A search among crystals of four elements for a given maximum zone-centre phonon frequency without LO shift

Among 13 crystals of four elements, a crystal is sought whose maximum zone-centre phonon frequency without LO shift is 244 cm⁻¹, to within 20 cm⁻¹. For this purpose the maximum zone-centre phonon frequency without LO shift is calculated candidate by candidate with PET-OMat-S using UPET 0.3.1. For all candidates the mean atomic mass is known in advance. The values are given in the following table.

```
candidate	structure	mean atomic mass (u)
Ni2PtRu2Si10	R3m	53.0
Mn4CoNi2Pt	P4mm	73.9
MnFe4Co3Pt2	Pm	84.5
Ta2NbPO10	Pm	46.1
HfTaNbC3	Imm2	81.4
TiGa2InSb4	Pmm2	98.6
Al6Ni4CuPt	Pm	54.6
Zr2HfVO8	I-42m	45.0
MgCd3Hg3Te7	R3m	132.6
Li2TaAsO6	P4/m	36.6
TiTaNb5N7	I4mm	56.5
Al2Ga3InN6	P-4m2	38.5
Cu2GeTeS2	Imm2	65.2
```

Earlier results for crystals of four elements show that those with a higher mean atomic mass mostly have a lower maximum zone-centre phonon frequency without LO shift. This is used to guide the choice of candidates. The calculation is first performed for Al6Ni4CuPt, yielding a maximum zone-centre phonon frequency without LO shift of 367 cm⁻¹. Since the value exceeds the target, a candidate with a higher mean atomic mass is chosen, namely Mn4CoNi2Pt (73.9 u). The calculation yields 275 cm⁻¹. If the last two results are joined by a straight line, the target corresponds to a mean atomic mass of about 80.4 u. Among the remaining crystals, HfTaNbC3, at 81.4 u, lies nearest. It yields 631 cm⁻¹. The result for HfTaNbC3 moved away from the target, contrary to the rule of thumb, so the mean atomic mass evidently does not account for everything. The search is continued. A crystal with a higher mean atomic mass is needed because the last value is too high. The choice falls on MgCd3Hg3Te7 (mean atomic mass 132.6 u), which gives 246 cm⁻¹. Since this value lies within the tolerance, the crystal is identified as the one that was sought, four runs having been made in all.